## Crystals that contain gallium and their formation energies: finding a match

We have 12 crystals that contain gallium and want one whose formation energy is −0.30 eV/atom, plus or minus 0.03 eV/atom. One candidate at a time, we calculate it with AM05 in Quantum ESPRESSO.

Each candidate's mean nearest-neighbour distance is already known from earlier calculations, and the table shows them.

| candidate | structure | mean nearest-neighbour distance (Å) |
|---|---|---|
| ZnGa3 | Cu3Au type | 2.8598 |
| GaInBiAs | R3m | 2.5787 |
| GaInSbAs | R3m | 2.5529 |
| GaInBP3 | P3m1 | 2.2001 |
| Ga4SbAsP2 | P-42m | 2.4308 |
| Ga2PN | P3m1 | 2.0657 |
| AlGaInSb3 | P3m1 | 2.6838 |
| TiGaFeCo | F-43m | 2.4775 |
| YGaN2 | P-4m2 | 2.0677 |
| YGaN2 | P4/mmm | 2.3050 |
| AlGaIn2AsP3 | Amm2 | 2.4356 |
| AlGaIn2Sb3As | Amm2 | 2.6247 |

The choice is guided by earlier results for crystals that contain gallium, in which a larger mean nearest-neighbour distance mostly came with a higher formation energy.

Let's begin with YGaN2 (P4/mmm). Its formation energy is −0.66 eV/atom. We're under the target, so the next candidate should have a larger mean nearest-neighbour distance. AlGaIn2Sb3As has 2.6247 Å, and it comes out at −0.12 eV/atom. If we draw a straight line through the last two points, the target sits at a mean nearest-neighbour distance near 2.5181 Å. The closest remaining candidate is GaInSbAs, at 2.5529 Å, which gives −0.18 eV/atom. A straight line through the last two results puts the target at a mean nearest-neighbour distance of about 2.4093 Å. Of the crystals left, Ga4SbAsP2 comes nearest with 2.4308 Å, and it gives −0.27 eV/atom. This result falls within the tolerance, which makes this crystal the one being looked for.